### Band gap of SiSn (zinc blende) as a function of thickness of a hydrogen-capped film with (110) faces

At which thickness of a hydrogen-capped film with (110) faces does the band gap of SiSn (zinc blende) come to 1.15 eV, within 0.05 eV? Calculations with PBE in GPAW give the answer. Results can be looked up for the settings 4.3, 6.4, 8.6 and 10.7 Å, but not for any intermediate setting.

The first run, at 4.3 Å, gives 1.89 eV.
With the first run at the edge of the range and its value too high, there is just one direction left. We continue with 6.4 Å and obtain 1.39 eV.
That moved in the right direction but fell short, so we go on to 10.7 Å and get 0.96 eV.
With the target somewhere between the results at 6.4 Å and 10.7 Å, the next run goes to 8.6 Å and gives 1.16 eV.
The result lies within the tolerance, and no further runs are needed.